Finding the biaxial strain in the (0001) plane that gives In2PN (R3m) the wanted density

Here the target is a density of 5.29 g/cm³ for In2PN (R3m), within 0.01 g/cm³, and the quantity we vary is the biaxial strain in the (0001) plane. Calculations are done with PBE in VASP. Keep in mind that calculations are available only at -1, 0, +1 and +2 %, so the answer has to be one of these settings.

At 0 %, the first calculation yields 5.44 g/cm³.

So far the result is too high. Recall that stretching a crystal usually lowers its density. Following that, we try +2 % next and obtain 5.29 g/cm³. The target is met within the tolerance, and the search is complete.